Which of 15 crystals that contain oxygen has a band gap of 2.386 eV, within 0.100 eV? We calculate the band gap with SG4 in VASP 6.6.1, one candidate at a time. Each candidate comes with a known mean atomic mass, shown in this table.

| candidate | structure | mean atomic mass (u) |
|---|---|---|
| GeO2 | P3_121 | 34.9 |
| MgAl2O4 | spinel | 20.3 |
| TiSnO4 | I-4m2 | 38.4 |
| SnO2 | P6_222 | 50.2 |
| Al3InO4 | Amm2 | 32.5 |
| TiZnO3 | R-3 | 32.2 |
| CdCu4HgSi2O8 | Pm | 47.0 |
| Bi2SeO2 | I4/mmm | 105.8 |
| BaTiO3 | P4mm | 46.6 |
| Ba2MgO3 | P-3m1 | 57.8 |
| Mg2AlGa3O8 | R-3m | 29.5 |
| Ba2Cu2O3 | C2/m | 64.2 |
| Y3BiSe2O4 | Amm2 | 69.8 |
| BaPbO3 | cubic perovskite | 78.5 |
| SrBi2O6 | P-31m | 66.8 |

Among crystals that contain oxygen, earlier results show the band gap mostly falling as the mean atomic mass rises: a higher mean atomic mass usually means a smaller band gap. This guides the search.

First we calculate CdCu4HgSi2O8 and obtain 0.000 eV. Since we are below the target, we move to a lower mean atomic mass and try MgAl2O4, with a mean atomic mass of 20.3 u. This gives 5.202 eV. A linear estimate gives a mean atomic mass of about 34.8 u for the target. The nearest remaining candidate is GeO2 (34.9 u), which gives 3.448 eV. From a linear estimate based on the last two runs, the target should lie at a mean atomic mass near 43.7 u. The closest candidate left is BaTiO3, with 46.6 u. Its result is 1.825 eV. The last two results, joined by a straight line, point to a mean atomic mass of about 42.6 u. Among those left, TiSnO4 is closest at 38.4 u. It gives 2.383 eV. That meets the target of 2.386 eV within the tolerance, so this is the crystal we wanted.